**Target electron affinity in films with (001) faces**

Among 9 films with (001) faces, one with an electron affinity of 4.9 eV, within 0.1 eV, is sought. The electron affinity is obtained with HSE06@PBE in GPAW 26.7.0, one candidate per run. The calculations use geometries relaxed earlier with PBE. The table lists the band gap of each candidate, taken from earlier calculations.

```
candidate         crystal structure                    film  band gap (eV)
CaZnF4(001)                  I4_1/a                  11.2 Å          7.303
Mg4ZnO5(001)                   Immm                  22.6 Å          3.446
KF(001)                   rock salt                  10.8 Å          7.102
MgTa2O6(001)               P4_2/mnm                  18.5 Å          4.714
ZnSn2O5(001)                   Cmcm                  10.4 Å          2.213
BiAsO4(001)                  I4_1/a                  11.9 Å          3.763
SnS2(001)                     Fd-3m                  10.6 Å          1.739
Mg3Si3Se2O7(001)                  –  7 Å, Se at the surface          2.008
Si4Ge(001)                     C2/m         8.3 Å, H-capped          2.179
```

The candidates are films with (001) faces. For such films with (001) faces, earlier results link a larger band gap with a smaller electron affinity in most cases. The choice relies on this link. For the first candidate, Mg3Si3Se2O7(001), the electron affinity comes out as 3.5 eV. Below target. Next is SnS2(001), chosen for its smaller band gap (1.739 eV), with the result 4.9 eV. The value falls inside the tolerance. This is the crystal the search was for.